Goal: a density of 14.85 g/cm³ (within 0.03 g/cm³) for IrRu3 (Pmm2), to be reached by adjusting the biaxial strain in the (010) plane. All runs used r2SCAN in VASP. Only the settings -1.5, -0.75, 0, +0.75 and +1.5 % were available for runs.

A first calculation at 0 % gave 14.99 g/cm³.

The value so far was too high. Since stretching a crystal usually lowers its density, the next run used +0.75 %, on the side this pointed to, and gave 14.83 g/cm³.

That met the target within the tolerance. The search was closed after two runs.

Interpolating between runs, exactly 14.85 g/cm³ would have been reached at about +0.656 %.